# Adjustment of pressure to reach a prescribed volume per atom for AlGe2SbTe5 (P3m1)

Sought is the pressure at which AlGe2SbTe5 (P3m1) has a volume per atom of 27.758 Å³, within 0.050 Å³. Calculations with rev-vdW-DF2 in Quantum ESPRESSO are used. Runs are restricted to 0, 0.5, 1 and 1.5 GPa, and no other settings can be used.

A first run is made at 0 GPa, giving 28.395 Å³.

It is known that pressure lowers the volume per atom. With the current value too high, 1 GPa was therefore chosen next, and 27.748 Å³ was obtained.

Since the target is reached within the tolerance, the search is complete.